# A crystal with the target ionisation energy among films that contain germanium

I looked for a crystal among 10 films that contain germanium whose ionisation energy is 8.362 eV, allowing 0.090 eV either way, using r2SCAN in GPAW 26.7.0 on one candidate at a time. From earlier calculations I already have the band gap for every candidate, listed below.

| candidate | crystal structure | film | band gap (eV) |
|---|---|---|---|
| Si2Ge2SnC(11-20) | P3m1 | 7.6 Å | 0.16 |
| TiGeO4(100) | P-42_1m | 6.8 Å | 2.81 |
| CuGeAsSe(11-20) | R3m | 3.9 Å | 1.08 |
| Ge4Br(0001) | – | 13 Å, H-capped, Br at the surface | 0.17 |
| Ge2Sb2Te5(010) | Cm | 6.0 Å | 0.90 |
| Si3Ge(110) | Pmma | 6.9 Å, H-capped | 2.09 |
| Si2Ge(11-20) | P3m1 | 7.8 Å, H-capped | 1.46 |
| Si2Ge2H(0001) | – | 13 Å, H-capped, H at the surface | 0.93 |
| Ge2N2O(110) | Cmc2_1 | 9.8 Å | 2.55 |
| Ge3Sn(10-10) | P-3m1 | 3.6 Å, H-capped | 1.39 |

Among films that contain germanium, a larger band gap has mostly gone with a higher ionisation energy in earlier results, so I let that guide which candidate to try.

I start with Si2Ge2H(0001), which gives 4.492 eV. That is too low, so I take a crystal with a larger band gap: TiGeO4(100), with 2.81 eV. It gives 8.352 eV. That matches the target of 8.362 eV, so the search ends here after two runs.